Step by step: reaching a chosen mean nearest-neighbour distance in Si3Ge5 (P-43m) by changing the share of Si replaced by C

Using PBEsol in VASP 6.6.1, we calculate the mean nearest-neighbour distance of Si3Ge5 (P-43m) at several settings of the share of Si replaced by C, looking for the one that gives 2.4195 Å within 0.0200 Å. Runs are available at 0, 33.3, 66.7 and 100 % and at no other settings.

The first run, at 66.7 %, gives 2.1496 Å. That is too low. With one run we cannot yet tell which way to go, so we try 100 % next and get 2.0799 Å. Since the value moved away from the target, we switch direction and run at 0 %, which gives 2.4080 Å. That is within the tolerance, and no further runs are needed.